# Selecting among crystals of three elements by shear modulus

This section follows a search through 12 crystals of three elements for a shear modulus of 42.30 GPa, with a tolerance of 5.00 GPa, where each candidate was calculated in turn with PBEsol in VASP 6.6.1.

The table below lists the volume per atom of each candidate, as known from earlier calculations.

| candidate | volume per atom (Å³) |
|---|---|
| TaAl2B6 (R-3m) | 8.7 |
| InAlSb2 (I-42d) | 31.8 |
| TaNbW2 (P4/mmm) | 16.5 |
| Hf2TaC3 (I4/mmm) | 11.7 |
| Ca4As2O (I4/mmm) | 22.2 |
| NaSnP (P6_3mc) | 25.1 |
| Ta3VN2 (P3m1) | 12.6 |
| Ga3In2Sb5 (Imm2) | 30.9 |
| MgZn5Te6 (Pmm2) | 28.8 |
| La3InC (Pm-3m) | 27.6 |
| Zr3Sn3N8 (R-3m) | 13.4 |
| K2PtCl6 (Fm-3m) | 25.4 |

Earlier results for crystals of three elements show that those with a larger volume per atom mostly have a lower shear modulus, and this guided the choice of candidates.

Starting with K2PtCl6, the calculation yields 8.35 GPa. Being too low, the result leads to Ca4As2O, a candidate with a smaller volume per atom of 22.2 Å³. Its calculation gives 43.81 GPa. That matches 42.30 GPa within the tolerance, so this crystal is the one being looked for.